## Finding the biaxial strain in the (10-10) plane that gives Y2ScAlN4 (R-3m) the wanted mean nearest-neighbour distance

The goal is a mean nearest-neighbour distance of 2.261 Å for Y2ScAlN4 (R-3m), within 0.001 Å. We change the biaxial strain in the (10-10) plane and calculate the mean nearest-neighbour distance with r2SCAN, using the unnamed plane-wave code. Pick the setting from this list: 0, +0.5, +1 and +1.5 %. Other values cannot be run.

At 0 %, the first run gives 2.270 Å. The result of the first run, at an end setting, is too high. This leaves settings on one side only. So +0.5 % is the next choice. It gives 2.261 Å. We are close enough to 2.261 Å now, so we stop. In total we made two runs.